Using the unnamed code at the rVV10 level, we search for the biaxial strain in the (010) plane that brings the density of GeSnTe2 (Pmn2_1) to 6.007 g/cm³ within 0.010 g/cm³. Runs are available at -2.25, -1.5, -0.75 and 0 % and at no intermediate values.

We start at -1.5 % and obtain 5.931 g/cm³.

At this stage the result is too low. It is known that stretching a crystal usually lowers its density. The search therefore moves to -2.25 %, which yields 6.007 g/cm³. Agreement with the target of 6.007 g/cm³ is within the tolerance, which concludes the search after two runs.